A density of 17.10 g/cm³, within 0.30 g/cm³, is sought among 10 crystals that contain tantalum, calculating the candidates one by one with PBE in Quantum ESPRESSO. Each candidate's mean atomic mass, known beforehand, is given below.

```
candidate,structure,mean atomic mass (u)
TaSiGeC,R3m,73.4
TaWMo,Fmm2,153.6
TaNbN2,P-6m2,75.5
HfTa2NbN4,Cmmm,86.2
TaAl2,fluorite,78.3
Ta2Ga,P6_3/mmc,143.9
TaCoRhIr,Pmmm,133.8
Ta3W,P4/mmm,181.7
TaAs2,C2/m,110.3
TaW2N3,P-6m2,98.4
```

Earlier results for crystals that contain tantalum show that those with a higher mean atomic mass mostly have a higher density. The choice of candidate follows this rule.

The calculation for TaNbN2, taken first, yields 11.53 g/cm³. The result is too low, which points to a higher mean atomic mass. The next candidate is therefore Ta2Ga, with a mean atomic mass of 143.9 u, and it gives 14.02 g/cm³. This result is too low, so a crystal with a higher mean atomic mass is taken next: Ta3W, with a mean atomic mass of 181.7 u. It gives 17.15 g/cm³. The crystal sought is thus found, its value meeting the target of 17.10 g/cm³ within the tolerance.